Sequential CHGNet 0.3.0 calculations in the chgnet package are used to identify, among 10 crystals that contain silicon, a crystal with a Debye temperature of 547.49 K within 10.00 K. The mean nearest-neighbour distance of the candidates, known from previous calculations, is listed below.

| candidate | mean nearest-neighbour distance (Å) |
|---|---|
| MoSi2 (P6_222) | 2.57 |
| TaSi2 (P6_222) | 2.58 |
| NiSi (P4/mmm) | 2.46 |
| HfWSi2O8 (Pm) | 1.88 |
| SiO2 (P3_221) | 1.62 |
| SiO2 (P6_222) | 1.62 |
| ZrWSi2O8 (Pm) | 1.89 |
| Si5Ge3 (Amm2) | 2.39 |
| MoSi2 (I4/mmm) | 2.62 |
| Y2Si2O7 (C2/m) | 1.76 |

Candidates are ordered using a trend found earlier for crystals that contain silicon, in which a larger mean nearest-neighbour distance mostly goes with a lower Debye temperature. For HfWSi2O8, the first candidate, the calculated Debye temperature is 499.99 K. The result is too low. Next is a crystal with a smaller mean nearest-neighbour distance: Y2Si2O7, with 1.76 Å. It gives 506.43 K. The value falls short of the target. SiO2 (P3_221), whose mean nearest-neighbour distance is smaller at 1.62 Å, is calculated next. It gives 542.25 K. With this result, the crystal matching the target of 547.49 K is found.